**Target work function: a search among films that contain osmium**

Which of these 11 films that contain osmium has a work function of 3.1 eV, to within 0.1 eV? We find out by calculating candidates one after another with PBEsol in VASP 6.6.1.

We already have the mean nearest-neighbour distance of every candidate from earlier calculations. The table sums it up.

| candidate | crystal structure | film | mean nearest-neighbour distance (Å) |
|---|---|---|---|
| BeOs2Si(110) | Heusler | 4.1 Å | 2.44 |
| Os3Bi2Sb4(100) | – | 9 Å, Bi at the surface | 2.59 |
| BeOs4Si2Ge(110) | – | 8 Å, Ge at the surface | 2.45 |
| Al4RuOs(100) | C2/m | 16.7 Å | 2.58 |
| OsSnS(100) | Pmn2_1 | 4.6 Å | 2.38 |
| YOs2(10-10) | P6_3/mmc | 4.5 Å | 2.65 |
| OsB2(100) | Pmmn | 5.7 Å | 1.86 |
| BeCdOs4Si2(110) | – | 8 Å, Cd at the surface | 2.47 |
| VBeOs4Si2(110) | – | 8 Å, V at the surface | 2.46 |
| LuOs2Si2(100) | I4/mmm | 8.2 Å | 2.50 |
| ZrOs2(10-10) | P6_3/mmc | 13.4 Å | 2.65 |

Within films that contain osmium, the work function is mostly smaller when the mean nearest-neighbour distance is larger, based on earlier results. We lean on that here.

Starting with BeOs4Si2Ge(110), we get a work function of 4.9 eV. Above target, so on to YOs2(10-10), where the mean nearest-neighbour distance is larger (2.65 Å). It gives 3.2 eV. So this is the one, and the search ends here.